For Ge (P4_32_12), the thickness of a hydrogen-capped film with (001) faces is sought at which the ionisation energy comes to 5.04 eV, within 0.01 eV. Each run is a calculation with PBEsol in VASP. The set of settings at which calculations were possible is limited to 5.3, 7, 8.8 and 10.5 Å.

The starting point is 7 Å, for which the calculation returns 5.16 eV.

Being too high, the first value calls for a second run, since the appropriate direction cannot be inferred from one result. At 10.5 Å, the value is 5.05 eV. The result is therefore within the tolerance, and the search concludes.